It is to be determined which of 12 crystals of three elements reaches a minimum direct gap of 0.55 eV, with a tolerance of 0.10 eV. The calculations are run one candidate at a time in VASP, with mBJ. Prior to these calculations, the structures were relaxed with PBE.

Already available for all candidates is the mean atomic mass, as listed below.

| candidate | mean atomic mass (u) |
|---|---|
| SrTiO3 (I4/mcm) | 37 |
| In2SeS (Pmn2_1) | 85 |
| ZnIn2Se4 (I-4) | 87 |
| Sr2CdP2 (Ibam) | 70 |
| PtSnSe (P2_13) | 131 |
| CaSnF4 (P2_1) | 39 |
| ZnHg2Te3 (Imm2) | 142 |
| AgBiS2 (R-3m) | 95 |
| GaIn3N4 (Pm) | 59 |
| LiBiO3 (C2/c) | 53 |
| ScGaN2 (P3m1) | 36 |
| CsGaS2 (C2/c) | 67 |

Earlier results for crystals of three elements show that those with a higher mean atomic mass mostly have a smaller minimum direct gap. This was used to guide the choice of candidates.

1. CsGaS2 is calculated first, and its minimum direct gap comes out as 4.48 eV.
2. The value lies above the target, and a candidate with a higher mean atomic mass is taken: ZnHg2Te3 (142 u), which gives 0.53 eV.

This crystal is therefore the one that was sought, and the search ends after two runs.